At which strain along [001] under uniaxial stress does the uniaxial stress of Tl2BiSb (P4/mmm) come to 0.177 GPa, within 0.030 GPa? This is determined with PET-OMAD-S in UPET 0.3.1. Runs exist for -2, -1, +1 and +2 % and for no other setting.

A first run at +2 % gives 0.335 GPa. Because more stretching needs more tensile stress, a value that is too high calls for -1 %. This gives -0.146 GPa. A linear estimate from the last two runs puts the target at about +1.0 %. The nearest setting available is +1 %, which gives 0.168 GPa. This is within tolerance of the target, and the search ends.